In this example, the question is which of 16 films with (010) faces has an ionisation energy of 6.338 eV, within 0.100 eV. We calculate the ionisation energy for one candidate at a time, using HSE06@PBE in GPAW. For the geometry, the structures were taken as relaxed earlier with PBEsol. Since the band gap of each candidate was calculated earlier, we can list it right away:

| candidate | crystal structure | film | band gap (eV) |
|---|---|---|---|
| Mg4ZnO5(010) | Immm | 8.4 Å | 4.496 |
| Al5InAs3P3(010) | Cm | 6.0 Å | 1.011 |
| Hf2WO6(010) | – | 8 Å, W at the surface | 2.852 |
| Al5As4P(010) | Cm | 4.0 Å | 2.675 |
| GaHO2(010) | Pnma | 7.4 Å | 4.300 |
| CdPbO2(010) | P2_1/m | 4.0 Å | 3.432 |
| KCSN(010) | – | 13 Å, S at the surface | 5.292 |
| Al2Ga2SbAsP2(010) | Cm | 4.0 Å | 2.402 |
| K4NaCl5(010) | Immm | 9.2 Å | 6.191 |
| Li2HfO3(010) | C2/c | 4.5 Å | 3.603 |
| Zn2CdO3(010) | Imm2 | 20.0 Å | 1.722 |
| Pb3Se2C3O7(010) | – | 8 Å, Se at the surface | 2.704 |
| BiSbSe3(010) | Cc | 7.5 Å | 1.702 |
| Si5Sn(010) | Imm2 | 11.9 Å, H-capped | 1.234 |
| BiF3(010) | Pnma | 10.8 Å | 6.065 |
| GaAlP2(010) | Pmc2_1 | 20.0 Å | 2.365 |

What do earlier results for films with (010) faces tell us? Mostly, a larger band gap goes together with a higher ionisation energy, and we will let this guide the choice.

1. We begin with KCSN(010). Its calculated ionisation energy is 6.642 eV.
2. That is too high, so next is a crystal with a smaller band gap: Mg4ZnO5(010), at 4.496 eV. It gives 6.335 eV.

That value is close enough to the target of 6.338 eV, and this crystal is the one the search was after. It took two runs.